On the dependence of the strain normal to the plane of ScTaO4 (Cmmm) on biaxial strain in the (001) plane

For ScTaO4 (Cmmm), we seek the biaxial strain in the (001) plane that brings the strain normal to the plane to 0.45 %, allowing a deviation of 0.09 %. The values come from MACE 0.3.16 calculations with MACE-MPA-0+D3(BJ). Calculations are available at -1.6, -0.8, +0.8 and +1.6 % and at no other settings.

We begin at -1.6 %, where the calculation yields 0.97 %. The value so far is too high. Since a crystal that is stretched in a plane usually gets thinner across it, the next setting is +0.8 %, which gives -0.45 %. Drawing a straight line through the two latest points, one expects the target at roughly -0.72 %. At -0.8 %, the nearest setting available, the calculation gives 0.47 %. Here the result agrees with the target of 0.45 % to within the tolerance, and the search closes after three runs.